At which biaxial strain in the (0001) plane does the mean nearest-neighbour distance of Ba2N (R-3m) reach 2.766 Å, within 0.003 Å? Calculations with MACE-MPA-0 in MACE 0.3.16 answer this. Runs can only be done at -2.4, -1.2, 0, +1.2 and +2.4 %. Nothing in between is available.

The search begins at 0 %, with a result of 2.781 Å. We know that stretching a crystal usually moves its atoms apart. With the value so far too high, the next setting to try is −1.2 %. It gives 2.764 Å. That is close enough to the target of 2.766 Å, so the search stops here after two runs.